Which of these 9 crystals of space group Pmmn has a formation energy of −0.62 eV/atom, within 0.05 eV/atom? We calculate the formation energy for one candidate at a time, using PBEsol in GPAW. The table below lists the mean nearest-neighbour distance for each candidate, taken from earlier calculations.

| candidate | mean nearest-neighbour distance (Å) |
|---|---|
| LiAgAsCl | 2.4851 |
| Cs3AgGe4 | 2.9440 |
| Li6BiSb | 2.8275 |
| YAlN2 | 2.1240 |
| Cs3AuGe4 | 2.9494 |
| SrCu2O3 | 2.0121 |
| ZrTaSi2 | 2.6210 |
| NiCu2Sn | 2.5814 |
| Cs3CuGe4 | 2.8905 |

We can use a trend seen in earlier results for crystals of space group Pmmn. Those with a larger mean nearest-neighbour distance mostly have a higher formation energy, which tells us where to look. For NiCu2Sn, the first one we try, the formation energy is −0.10 eV/atom. To bring the value down, we go to a crystal with a smaller mean nearest-neighbour distance: YAlN2, at 2.1240 Å. This gives −1.39 eV/atom. A linear estimate based on the last two results points to a mean nearest-neighbour distance of about 2.3970 Å. We pick LiAgAsCl, whose mean nearest-neighbour distance of 2.4851 Å is nearest among the remaining crystals, and get −0.65 eV/atom. This crystal meets the target of −0.62 eV/atom, so no more candidates need to be checked. In total the search took three runs.